Which of 10 crystals of three elements has a volume per atom of 14.812 Å³, within 0.200 Å³? The volume per atom was calculated for one candidate at a time with MACE-MPA-0 in MACE 0.3.16. The mean atomic mass is available for all candidates and is tabulated here.

| candidate | structure | mean atomic mass (u) |
|---|---|---|
| CdAl2O4 | Pnma | 32.9 |
| Ta3SiGe5 | C2 | 103.8 |
| BSbO3 | P2_1/m | 36.1 |
| Ni4Si3Sn | R3 | 54.7 |
| PtIrSi2 | Pmn2_1 | 110.9 |
| La2Al8Ni | P4/mmm | 50.2 |
| GeSnO4 | Cmmm | 42.6 |
| Zr5P3C2 | R-3m | 57.3 |
| Fe2NiPt | Cmmm | 91.4 |
| Mg2Cu3O5 | I-4m2 | 31.9 |

In earlier results for crystals of three elements, crystals with a higher mean atomic mass have mostly shown a larger volume per atom. This observation is used to choose among the candidates.

1. Starting with CdAl2O4, the result is 10.831 Å³.
2. The next candidate is Fe2NiPt, selected for its higher mean atomic mass of 91.4 u, since the previous value was too low. Its result is 12.909 Å³.
3. As the result falls short of the target, the search moves to a higher mean atomic mass. The next candidate, PtIrSi2 (110.9 u), yields 14.864 Å³.

Since the value is within the tolerance, this crystal is identified as the one sought, and no further candidates need to be examined.